# Tuning the band gap of Nb2O5 (Pmmn) by strain along [001] under uniaxial stress

This search aimed to find the strain along [001] under uniaxial stress that brings the band gap of Nb2O5 (Pmmn) to 4.23 eV, within 0.02 eV. All runs used HSE06@PBE in GPAW 26.7.0. Structure relaxation had been done in advance, with PBEsol. Calculations could be set up at -2, -1, 0, +1 and +2 % and at no other settings.

A first run was made at 0 % and gave 4.12 eV. Too low. With only one point the direction was unclear, so we ran a second calculation at -2 %, which gave 3.90 eV. A straight line through the last two runs reached the target at about +1.0 %. The nearest available setting was +1 %, which gave 4.23 eV. That result met the target of 4.23 eV, and no further runs were made.

The table below lists every run in the order it was carried out.

| strain (%) | band gap (eV) |
|---|---|
| 0 | 4.12 |
| -2 | 3.90 |
| 1 | 4.23 |